# Search over strain along [0001] under uniaxial stress for a chosen volume per atom of Ga3AlN4 (P3m1)

The task is to find the strain along [0001] under uniaxial stress at which the volume per atom of Ga3AlN4 (P3m1) reaches 11.084 Å³, within 0.010 Å³. Each run is a PET-MAD-S 1.6 calculation in UPET. Runs are available only at the following settings: -1.6, -0.8, 0, +0.8 and +1.6 %.

The first run, at 0 %, gives 11.135 Å³. It is known that stretching a crystal usually gives it more volume. As the value so far is too high, -0.8 % is the appropriate next setting. It yields 11.083 Å³. With this result inside the tolerance, the workflow finishes after two runs. By interpolation, the setting for exactly 11.084 Å³ is about -0.785 %.